We sought which of 11 crystals that contain magnesium has a minimum direct gap of 2.263 eV, within 0.100 eV, calculating the minimum direct gap one candidate at a time with r2SCAN in the unnamed code. The geometries were taken from earlier relaxations performed with PBEsol. The previously known mean atomic masses of the candidates are collected in the following table.

```
candidate	mean atomic mass (u)
MgCoGeO4 (Imma)	31
Mg3ZnO4 (P4/mmm)	25
Mg3CdO4 (Pm)	31
Mg3Zn2O5 (R-3m)	28
Mg2Zn3S5 (R3m)	41
MgGaInO4 (R3m)	39
Mg3ZnO4 (Cmmm)	25
MgIn2O4 (spinel)	45
Mg2Zn3Se5 (R3m)	64
Mg2Zn3Te5 (R3m)	88
Mg2Zn3O5 (R3m)	32
```

Since earlier results for crystals that contain magnesium show that a higher mean atomic mass mostly goes with a smaller minimum direct gap, the candidates are chosen with this in mind.

The search starts with Mg3ZnO4 (P4/mmm), which yields a minimum direct gap of 4.362 eV. Being too high, this led us to a candidate with a higher mean atomic mass, namely Mg2Zn3Se5 (64 u), for which the calculation gives 2.202 eV. The search therefore ends with this crystal, which is the one that was sought.